The uniaxial stress of CsLuC2O6 (C2/c) should come to 0.368 GPa, within 0.070 GPa. I searched for the strain along [100] under uniaxial stress that does this, using r2SCAN in VASP 6.6.1. The calculations can only be done at -2, -1, +1 and +2 %, so those are the values to pick from.

The first run, at +2 %, gave 0.659 GPa.

The value is too high. From physics, more stretching needs more tensile stress. So the next run uses +1 %. The result is 0.353 GPa.

This lies within the tolerance of the target. The search took two runs.

Between the runs, an interpolation puts exactly 0.368 GPa near +1.05 %.